Which of these 12 crystals that contain lead has a minimum direct gap of 3.7 eV, within 0.1 eV? We calculate the minimum direct gap with r2SCAN in VASP 6.6.1, one candidate at a time.

The following table gives the volume per atom for each candidate, as obtained in earlier calculations.

| candidate | structure | volume per atom (Å³) |
|---|---|---|
| Ge2PbSe3 | P-3m1 | 24.459 |
| MgPb4Se2S3 | Cm | 26.140 |
| Cs4GePb3Br12 | Im-3m | 39.876 |
| Mg4PbTe4Se | R3m | 34.345 |
| Nb2SnPb3O9 | Cm | 15.200 |
| HfAl2PbO6 | I-42m | 10.289 |
| ZrSnPb2O6 | Cm | 14.243 |
| MgCdPb2O4 | P4mm | 16.552 |
| NaPbI3 | cubic perovskite | 50.395 |
| ZrTi2Pb3O9 | Pmm2 | 13.564 |
| SnPbO3 | Amm2 | 13.827 |
| ScTaPb2O6 | P4/mmm | 13.488 |

Earlier results for crystals that contain lead show that those with a larger volume per atom mostly have a smaller minimum direct gap. We use this to guide the choice.

For ZrSnPb2O6, our first candidate, the calculation gives 3.1 eV.

The result is below the target, so the next candidate should have a smaller volume per atom. We take HfAl2PbO6, whose volume per atom is 10.289 Å³, and get 3.7 eV.

So this crystal fits the target within the tolerance, and we stop here.